Which of 12 films that contain magnesium has a surface energy of 0.50 J/m², within 0.04 J/m²? The surface energy is calculated for one candidate at a time with PET-OMAD-S in UPET 0.3.1. Before the search starts, the mean nearest-neighbour distance of the candidates is already available from earlier calculations. The values are collected here.

```
candidate         crystal structure    film  mean nearest-neighbour distance (Å)
MgTe(10-10)                wurtzite  16.0 Å                                 2.75
MgF2(001)                      Pa-3  10.0 Å                                 1.96
MgZn3O4(010)                   Amm2  11.7 Å                                 1.90
MgZnCd2S4(11-20)               P3m1   4.0 Å                                 2.36
MgHg4Te5(100)                 I-4m2   9.2 Å                                 2.76
MgHg2SeS2(11-20)               P3m1   8.4 Å                                 2.47
MgZnO2(110)                  P4/mmm   4.2 Å                                 2.11
MgZn2O3(11-20)                 P3m1   4.8 Å                                 1.89
LiMg2Ga(110)                Heusler   9.2 Å                                 2.83
MgCu3(11-20)                   R-3m   5.4 Å                                 2.46
MgCdS2(11-20)                  P3m1   6.2 Å                                 2.42
MgTiO3(0001)                    R-3   4.6 Å                                 1.91
```

The choice of candidates is guided by a trend seen in earlier results for films that contain magnesium: where the mean nearest-neighbour distance is larger, the surface energy is mostly lower. The first run is for MgHg2SeS2(11-20) and gives 0.29 J/m². The value is too low, so the search turns to a smaller mean nearest-neighbour distance: MgCdS2(11-20), at 2.42 Å, gives 0.50 J/m². With this the search is complete. This crystal meets the target of 0.50 J/m² within the tolerance.